# BN (Fmm2): reaching a target electron affinity by varying the number of layers

Target: an electron affinity of 2.08 eV for BN (Fmm2), within 0.03 eV. The number of layers is varied. Runs use rev-vdW-DF2 in VASP 6.6.1. Runs are available only at 1, 2, 3 and 4 layers.

The first run is at 2 layers. It gives 1.83 eV.

That is too low. One run does not show which way to go. A second run is made at 4 layers. It gives 2.21 eV.

The target lies between the results at 2 layers and 4 layers. So the next run is at 3 layers, between them. It gives 2.09 eV.

This is within the tolerance. The search ends.